Calculations with LDA in SIESTA are used to determine the biaxial strain in the (001) plane at which the minimum direct gap of Sr2HfSnO6 (P4/m) comes to 3.62 eV, within a tolerance of 0.04 eV. The settings available for the runs are limited to -1, 0, +1 and +2 %.

A first calculation at +2 % returns 3.55 eV. The first run already used a setting at one end of the available range, and its value came out too low. Only settings on one side of it are therefore left to try, so the search moves on to +1 %, which gives 3.74 eV. In the end, no setting qualifies. The target of 3.62 eV falls between the results for the adjacent settings +1 % and +2 %, and both lie outside the tolerance. The closest result belongs to +2 %, namely 3.55 eV, and linear interpolation between the two indicates that the target would be met at about +1.6 %.